Question: for which biaxial strain in the (100) plane is the volume per atom of SrCuO2 (P4/mmm) equal to 12.84 Å³, within 0.04 Å³? I settle it with calculations at the PBEsol level in the unnamed code. For the calculations, I am limited to -3.6, -2.4, -1.2 and 0 %.

A first run at -2.4 % yields 12.52 Å³. 0 % is the next setting I try, because the value is too low and stretching a crystal usually gives it more volume. It yields 12.93 Å³. I choose -1.2 %, which lies between -2.4 % and 0 %, because the target lies between their results. This gives 12.72 Å³. No setting meets the tolerance. -1.2 % and 0 % are neighbours and bracket the target of 12.84 Å³, yet both miss it. I take 0 % as the closest, with 12.93 Å³, and note that linear interpolation puts the target at about -0.5 %.